For Zr2HfTiSi4 (Pm), the aim is a mean nearest-neighbour distance of 2.543 Å within 0.002 Å, reached by varying the biaxial strain in the (001) plane. The runs use r2SCAN in VASP. Runs can be carried out at -3, -2, -1 and 0 %, and at no other setting.

Starting at 0 %, the calculation returns 2.557 Å.

The value obtained so far is too high. Since stretching a crystal usually moves its atoms apart, the next run uses −1 %, which gives 2.543 Å. This satisfies the tolerance, which concludes the search.